Comparing crystals that contain copper against a target volume per atom

Calculations with PBE, run in VASP, are made one candidate at a time to find which of 13 crystals that contain copper reaches a volume per atom of 15.344 Å³, within 0.400 Å³. Each candidate is listed here with its mean atomic mass, which needs no new calculation.

| candidate | mean atomic mass (u) |
|---|---|
| Ga2Cu (CdI2 type) | 67.7 |
| Cu3Se2S (P3m1) | 63.4 |
| Ti2AlCu (P4/mmm) | 46.6 |
| CoNiCu2 (Pmm2) | 61.2 |
| GaInCu2O5 (P6_3/mmc) | 43.5 |
| In3Cu3AgSn (Pmm2) | 95.2 |
| Al2Cu (I4/mcm) | 39.2 |
| Al2CoCu (P4/mmm) | 44.1 |
| Ta2Al5Cu (P4/mmm) | 70.0 |
| TaCu3Se2S2 (Cmm2) | 74.2 |
| Zn4Cu (C2/m) | 65.0 |
| Cu2BiSbS4 (P2_1/m) | 73.3 |
| Zn7Cu3 (C2) | 64.8 |

The choice here is guided by earlier results for crystals that contain copper: a higher mean atomic mass mostly comes with a larger volume per atom.

1. First in line is Cu3Se2S, with a calculated value of 19.222 Å³.
2. Since the value is too high, we turn to Al2CoCu, with a lower mean atomic mass of 44.1 u. The result is 12.502 Å³.
3. Next comes Ti2AlCu, whose mean atomic mass of 46.6 u is closest to the linear estimate of 52.3 u. Its result is 15.236 Å³.

This crystal is the one that was looked for, and the search ends here.